The question is at which number of layers the band gap of GeS (Pnma) comes to 1.39 eV, within 0.02 eV. The runs use vdW-DF-cx in SIESTA. Before these calculations, the structures had been relaxed with rVV10. The choice of setting is limited to 1, 2, 3 and 5 layers.

The search starts at 2 layers. The result is 1.57 eV. The result lies above the target. A second run at 5 layers is needed to find the direction. It gives 1.38 eV. This is close enough. The search stops.